Finding the biaxial strain in the (001) plane at which Ni3RuSiGe3 (Pm) reaches a target volume per atom

I looked for the biaxial strain in the (001) plane that brings the volume per atom of Ni3RuSiGe3 (Pm) to 13.523 Å³, within 0.030 Å³, using PBEsol in GPAW and trying one setting after another. I should add that I can only run the calculations at -2.4, -1.2, 0, +1.2 and +2.4 % and at nothing in between.

My starting point was 0 %, and the result there was 13.189 Å³.

The value so far was too low, and since stretching a crystal usually gives it more volume, the next setting had to lie on the side that corrects this. I chose +1.2 %, which gave 13.355 Å³.

Drawing a straight line through the last two results puts the target at roughly +2.4 %. The closest setting I could use was +2.4 %, and there the result was 13.520 Å³.

Since this lies within the tolerance, the search was complete after three runs.